### MgZnCd2Te4 (I-4): finding the share of Te replaced by Bi that gives the wanted lattice parameter c

Here we look for a share of Te replaced by Bi that brings the lattice parameter c of MgZnCd2Te4 (I-4) to 13.0553 Å. The tolerance is 0.0300 Å. The runs use PET-OMat-S in UPET. Keep the available settings in mind. They are 0, 6.25, 12.5 and 25 %, and nothing in between.

The first run, at 6.25 %, gives 12.9990 Å. Too low. We do not yet know which way the setting should move. A second run at 0 % gives 12.9686 Å. Using a straight line through the last two runs, we expect the target near 17.8 %. The closest setting is 12.5 %, and it gives 13.0693 Å. This is close enough to the target of 13.0553 Å, and we stop after three runs.